Which of 8 films with (110) faces has a maximum atomic spin moment of 0.7 μB, within 0.1 μB? I calculate the maximum atomic spin moment with LDA (VWN) in FLEUR, one candidate at a time. The crystal structures used here had been relaxed beforehand with PBE. The table gives the density of states near the Fermi level of each candidate, taken from earlier calculations.

| candidate | crystal structure | film | DOS within 0.2 eV of the Fermi level (states/eV per atom) |
|---|---|---|---|
| MnAlAu2(110) | Heusler | 6.8 Å | 0.51 |
| MnBiSb3(110) | – | 8 Å, Bi at the surface | 0.66 |
| FeRu(110) | CsCl type | 10.5 Å | 1.50 |
| Fe2NiRu(110) | P4/mmm | 6.3 Å | 1.86 |
| MnFeNi2(110) | Pmmm | 8.3 Å | 0.88 |
| MnSb4(110) | – | 8 Å, Sb at the surface | 0.59 |
| FeCo(110) | CsCl type | 12.1 Å | 0.75 |
| NiPt(110) | P4/mmm | 3.8 Å | 1.78 |

The choice follows what earlier results show for films with (110) faces, namely that the maximum atomic spin moment tends to fall as the density of states near the Fermi level rises.

First I calculate MnSb4(110) and get 3.3 μB.

Above the target. A crystal with a higher density of states near the Fermi level comes next, NiPt(110) with 1.78 states/eV per atom, giving 0.8 μB.

This is the crystal I was looking for, so the search ends here.